Which of 13 crystals of two elements has a net spin moment per atom of 1.148 μB, within 0.060 μB, is examined here with WC in FLEUR, the net spin moment per atom being calculated for one candidate at a time. The crystal structures had previously been relaxed with LDA.

Values of the density of states near the Fermi level are available from earlier calculations for all candidates and are collected in the table below.

<table>
<tr><th>candidate</th><th>DOS within 0.2 eV of the Fermi level (states/eV per atom)</th></tr>
<tr><td>MnRh (P4/mmm)</td><td>1.00</td></tr>
<tr><td>Fe3Pd (R-3m)</td><td>0.77</td></tr>
<tr><td>Fe7Pd (Im-3m)</td><td>1.05</td></tr>
<tr><td>CoRh (Cmmm)</td><td>1.58</td></tr>
<tr><td>FeRh (Cmmm)</td><td>1.33</td></tr>
<tr><td>FeNi (R-3m)</td><td>1.06</td></tr>
<tr><td>Fe2Ni (I4/mmm)</td><td>0.84</td></tr>
<tr><td>Fe3Rh (R-3m)</td><td>0.93</td></tr>
<tr><td>GdRu2 (cubic Laves)</td><td>1.01</td></tr>
<tr><td>Fe3Co (R-3m)</td><td>0.90</td></tr>
<tr><td>Fe7Ni (C2/m)</td><td>1.08</td></tr>
<tr><td>TmZn (CsCl type)</td><td>3.56</td></tr>
<tr><td>MnFe3 (R-3m)</td><td>1.17</td></tr>
</table>

In earlier results for crystals of two elements, crystals with a higher density of states near the Fermi level were mostly found to have a smaller net spin moment per atom, and this was taken into account in choosing the next candidate.

The first candidate is FeRh, for which a net spin moment per atom of 1.586 μB is obtained. The value is too high, and CoRh, having a higher density of states near the Fermi level of 1.58 states/eV per atom, is therefore examined. It gives 1.145 μB. The target of 1.148 μB is reached within the tolerance, and the search was completed after two runs with this crystal.